We looked for the pressure that brings the density of CaF2 (fluorite) to 3.234 g/cm³ (tolerance 0.020 g/cm³), calculating with PBE in VASP 6.6.1. We can carry out calculations at 0, 4, 8 and 16 GPa, and at no other settings.

We started at 0 GPa, which gives 3.090 g/cm³.

So far the result is too low, and pressure raises the density. That points to 4 GPa, which gives 3.235 g/cm³. That is within the tolerance of the target, so the search stops here.